Here the task is to find which thickness of a film with (0001) faces gives Na3Bi (P6_3/mmc) an ionisation energy of 3.07 eV, within 0.01 eV, and HSE06 calculations in VASP 6.6.1 do the work. Before any of this, the structures had been relaxed with a different method, PBEsol. What we have to work with is a fixed set of settings, namely 4.8, 9.6, 14.4 and 19.3 Å.

First we try 14.4 Å. That gives 3.10 eV. We're too high, and we need a second point to see the trend, so we run at 4.8 Å. The result is 2.97 eV. The target is somewhere between 4.8 Å and 14.4 Å. We pick 9.6 Å, which lies between them, and that gives 3.07 eV. That result is within the tolerance, and the search ends.